Among 14 crystals of the Cu3Au type, we are looking for a density of states near the Fermi level of 0.913 states/eV per atom, within 0.060 states/eV per atom, calculating one candidate after another with WC in Elk 10.4.9. Before these calculations, we relaxed all structures with r2SCAN.

Here is the mean atomic mass of each candidate, which we already know:

```
candidate  mean atomic mass (u)
MgPd3                     85.89
Pt3Sn                    175.99
Ni3Ge                     62.18
MgAu3                    153.80
Ti3Ag                     62.87
Ti3Ga                     53.33
Ti3Sn                     65.58
MgAg3                     86.98
Ti3Au                     85.14
Pt3Ge                    164.47
Ti3Cu                     51.79
Ti3Al                     42.65
Ti3In                     64.61
CdPt3                    174.41
```

Previous calculations on crystals of the Cu3Au type show a pattern: where the mean atomic mass is higher, the density of states near the Fermi level is mostly lower. This steers our choice. Our first calculation, for Ti3Au, gives 1.638 states/eV per atom. That is too high, so we moved to a crystal with a higher mean atomic mass: MgAu3, at 153.80 u. It gives 0.324 states/eV per atom. The value is too low, so we went for MgAg3, which has a lower mean atomic mass of 86.98 u. It gives 0.292 states/eV per atom. With MgAg3, the value went the wrong way. So the mean atomic mass is only part of the picture, and we continue. Since we fell short, the next candidate is MgPd3, whose mean atomic mass is lower at 85.89 u. It comes out at 0.950 states/eV per atom. With that, we have found the crystal we wanted, and no further candidates need checking.